We look among 10 crystals that contain zinc for a band gap of 4.009 eV within 0.200 eV, calculating one candidate after another with mBJ in VASP 6.6.1. The geometries come from an earlier relaxation with PBEsol.

Each candidate's mean atomic mass is known beforehand and given below.

```
candidate           mean atomic mass (u)
TiZnO3 (R-3)                        32.2
Ti4Zn3SnO12 (Im-3)                  34.9
ZnBeGe2As2P2 (C2)                   53.9
ZnSnS2 (Pm)                         62.1
MgZnF4 (I4_1md)                     27.6
Zn3CdO4 (P-43m)                     46.6
Zn2CdP2 (P-42m)                     61.0
HfZnO3 (R3c)                        58.4
ZnO (wurtzite)                      40.7
Mg2ZnCdO4 (Cm)                      36.3
```

In earlier results for crystals that contain zinc, mean atomic masses and band gaps mostly move in opposite directions, a higher mean atomic mass going with a smaller band gap. This guides the choice.

1. For ZnO, tried first, the band gap comes out at 2.587 eV.
2. Too low, hence TiZnO3, with mean atomic mass 32.2 u, which is lower. It gives 3.924 eV.

This matches 4.009 eV within the tolerance, so this crystal is the one looked for.